We look for the pressure that gives Ti3VO8 (P-4m2) a volume per atom of 11.409 Å³, to within 0.030 Å³. Each run is an RPBE calculation in SIESTA. We may pick from 0, 2.5, 5 and 7.5 GPa. No other setting can be run.

The search begins at 0 GPa, with a result of 11.769 Å³.

We know that pressure lowers the volume per atom. The current value is too high. This points to 5 GPa as the next setting. The result is 11.404 Å³. This is within the tolerance. The search ends.